## Finding the strain along [001] under uniaxial stress that sets the volume per atom of CoNiSiGe (Pm)

For CoNiSiGe (Pm), the strain along [001] under uniaxial stress is changed until the volume per atom is 12.766 Å³, within 0.004 Å³. All runs are done with PBE in SIESTA. Only the values -1, 0, +1 and +2 % can be sampled in the calculations.

We start at 0 %. The result is 12.786 Å³.

The value so far is too high. We know that stretching a crystal usually gives it more volume. The next run therefore used -1 %. It gave 12.767 Å³. This result lies close enough to the target of 12.766 Å³. The search stops after two runs.